### Matching a target minimum direct gap within a set of crystals that contain sulfur

We want to find, among 15 crystals that contain sulfur, one whose minimum direct gap is 0.45 eV to within 0.09 eV. Each candidate is calculated in turn with PBEsol in FLEUR. Structure relaxation was done separately with r2SCAN before the calculations shown here.

Each candidate's mean atomic mass is known in advance, as shown in the following table.

```
candidate     structure  mean atomic mass (u)
CdPbSeS            P3m1                   108
Al2CdS4             I-4                    42
Pb2SeS             C2/m                   131
ZnAlPS              R3m                    39
PbS           rock salt                   120
Rb2S       antifluorite                    68
Al4SeC2S            I-4                    30
Zn3TeS2            P3m1                    65
La4TeSO4           Cmmm                    78
Cd3TeS2          Cmc2_1                    88
Cd3SeS2            Imm2                    80
PtS            P4_2/mmc                   114
Pb2SeS           P4/mmm                   131
Li2ScAsS4          C2/m                    33
CdS           NiAs type                    72
```

To pick candidates, we rely on what earlier results for crystals that contain sulfur show: those with a higher mean atomic mass mostly have a smaller minimum direct gap.

Starting with Cd3TeS2, the minimum direct gap is 0.84 eV.

That is too high, so a crystal with a higher mean atomic mass is next: CdPbSeS, whose mean atomic mass is 108 u. It gives 0.77 eV.

The target lies below this value. The next crystal should have a higher mean atomic mass, and PbS, at 120 u, is chosen. Its result is 0.33 eV.

Drawing a straight line through the two latest results suggests a mean atomic mass of roughly 117 u. The closest remaining crystal is PtS, at 114 u, which yields 0.42 eV.

The calculation for PtS gives 0.42 eV, which meets the target of 0.45 eV. In total, four runs were needed.